Goal: find which of 9 crystals of space group Immm comes to a volume per atom of 16.3 Å³, within 0.3 Å³. I ran PBE in VASP 6.6.1, one candidate after another.

The table below lists the mean atomic mass of each candidate, which was already known.

| candidate | mean atomic mass (u) |
|---|---|
| Sc3Fe4Si4 | 43 |
| Ru2MoSi6 | 52 |
| Cs2CdClF3 | 67 |
| ScTiB4 | 23 |
| ZrTiB4 | 30 |
| La3Ge2N3O4 | 56 |
| ZrHfB4 | 52 |
| Mn3Ni4Ge4 | 63 |
| Cr2PdC2 | 47 |

Earlier results for crystals of space group Immm show that those with a higher mean atomic mass mostly have a larger volume per atom. I used this to guide the choice.

I began with ZrHfB4 and got 10.1 Å³. Below the target, so I went to a higher mean atomic mass. Mn3Ni4Ge4 (63 u) gives 13.7 Å³. To bring the value up I chose Cs2CdClF3, with a higher mean atomic mass (67 u). It gives 26.1 Å³. After three runs, the search ends without a match. Going by the results so far and the rule I used to pick candidates, the crystal I am after should have a mean atomic mass between 63 u and 67 u, but none of the untried candidates falls in that range. The closest I got was Mn3Ni4Ge4, at 13.7 Å³.